# Target band gap within films that contain oxygen

Sought among 9 films that contain oxygen: a band gap of 2.54 eV, within 0.07 eV. Candidates are calculated one at a time with PBEsol+D3 in SIESTA.

From previous calculations, the candidates have the following mean nearest-neighbour distances:

```
candidate      crystal structure    film  mean nearest-neighbour distance (Å)
In2O3(0001)                 R-3c   9.7 Å                                 2.10
Zn2CdO3(110)              Cmc2_1  10.1 Å                                 1.97
K2Zn6O7(110)            P4_2/mnm   7.7 Å                                 2.00
Si2N2O(010)               Cmc2_1  11.1 Å                                 1.66
CdO(11-20)              wurtzite   7.2 Å                                 2.14
GeO2(0001)                P3_121   7.5 Å                                 1.78
LaAuO2(11-20)               R-3m   5.8 Å                                 2.07
ZnO(110)             zinc blende   4.8 Å                                 1.90
In2Ge2O7(110)               C2/m  10.6 Å                                 1.85
```

Earlier results for films that contain oxygen show that a larger mean nearest-neighbour distance mostly goes with a smaller band gap. This guides the choice of candidates.

Candidate 1 is In2Ge2O7(110), with a band gap of 1.45 eV. Since the result falls short, the next pick has a smaller mean nearest-neighbour distance: Si2N2O(010) at 1.66 Å, yielding 3.10 eV. The value is above the target, so the next candidate has a larger mean nearest-neighbour distance. This is GeO2(0001) (1.78 Å), which gives 2.56 eV. Close enough to 2.54 eV, so this is the crystal sought.